Among 13 crystals of space group P4/mmm, one is sought whose density equals 9.6 g/cm³ to within 0.3 g/cm³. Candidates are calculated in turn with PBE, using VASP. As a guide, the table below gives the mean atomic mass, which is known for every candidate:

```
candidate,mean atomic mass (u)
CdMo,104.18
Ge2SbO3,52.50
Mg3O2,20.98
Al5Co3Ru2,51.38
Zr2Ta3O2,108.19
CaB3C3,15.51
Cd4Se,105.72
Cu5Mo,68.95
Ca3H2C,22.38
ScZrF4,35.36
SnTe3,125.38
Sc2AlAs3,56.94
TaRuGe3,99.98
```

Earlier results for crystals of space group P4/mmm show that those with a higher mean atomic mass mostly have a higher density. This guides the choice of candidates.

The search begins with ScZrF4. Its density is calculated to be 4.7 g/cm³. This is too low, so a crystal with a higher mean atomic mass is taken next: TaRuGe3, whose mean atomic mass is 99.98 u. It gives 8.9 g/cm³. A straight line through the preceding two results points to a mean atomic mass of about 110.75 u. The candidate nearest this value is Zr2Ta3O2 (108.19 u), for which 10.6 g/cm³ is obtained. Drawing a straight line through the last two points, one expects the target at a mean atomic mass of roughly 103.36 u. CdMo, with 104.18 u, lies nearest to this and yields 9.7 g/cm³. This value agrees with the target of 9.6 g/cm³ within the tolerance, so this crystal is the one sought.